The goal is an ionisation energy of 4.3 eV, within 0.1 eV, among 8 films that contain lithium. We calculate candidates one by one with PBEsol in GPAW 26.7.0. A relaxation with PBE provides the crystal structures for these calculations. For each candidate, we already know the band gap from previous calculations. The table collects these values.

| candidate | crystal structure | film | band gap (eV) |
|---|---|---|---|
| Li4Cl3F(10-10) | – | 14 Å, F at the surface | 5.7 |
| LiBeAs(100) | – | 9 Å, Li at the surface | 1.1 |
| LiMgP(10-10) | P-62m | 22.7 Å | 0.3 |
| Li2SnN2(10-11) | P-3m1 | 10.1 Å | 1.3 |
| LiInO2(001) | I4_1/amd | 9.5 Å | 0.9 |
| LiSi2N3(110) | Cmc2_1 | 13.8 Å | 3.7 |
| LiCuO(110) | I4/mmm | 12.0 Å | 1.6 |
| LiCdAs(110) | half-Heusler | 8.9 Å | 0.5 |

Earlier results for films that contain lithium suggest a rule of thumb. If the band gap is larger, the ionisation energy is mostly higher as well, and this steers the search.

First comes LiMgP(10-10), with a result of 3.9 eV. This is too low, so we move to a crystal with a larger band gap: LiBeAs(100), with 1.1 eV. It gives 4.3 eV. This is the crystal we look for, and no further candidates are needed.